Which of 13 crystals that contain zinc has a band gap of 3.21 eV within 0.10 eV is determined by mBJ calculations in VASP, one candidate at a time. All structures had been relaxed with r2SCAN before these calculations.

Known values of the mean atomic mass for the candidates:

| candidate | mean atomic mass (u) |
|---|---|
| Zn3Te2S (Cmc2_1) | 81 |
| MgZnO2 (R3m) | 30 |
| CaZnO2 (R3m) | 34 |
| ZnCu2SiTe4 (I-42m) | 91 |
| MgZnSn2As4 (Aem2) | 78 |
| MgZn3O4 (P3m1) | 36 |
| Mg3Zn2CdTe6 (Cm) | 90 |
| Zn2CdO3 (R3) | 49 |
| Zn2PHS5 (P-1) | 36 |
| Zn6Al3GaO12 (Cm) | 33 |
| Zn2Cd2TeSeS2 (Amm2) | 78 |
| MgZnAl4O8 (F-43m) | 23 |
| ZnCdO2 (P3m1) | 52 |

In crystals that contain zinc, earlier results link a higher mean atomic mass mostly to a smaller band gap. This trend guides which candidate comes next.

1. ZnCdO2 comes first and gives 1.76 eV.
2. To raise the result, MgZnO2 is chosen for its lower mean atomic mass of 30 u. It gives 3.45 eV.
3. A straight line through the last two results puts the target at a mean atomic mass of about 33 u. Of those left, Zn6Al3GaO12 comes nearest (33 u) and gives 3.15 eV.

This crystal satisfies the target within tolerance and is the one sought.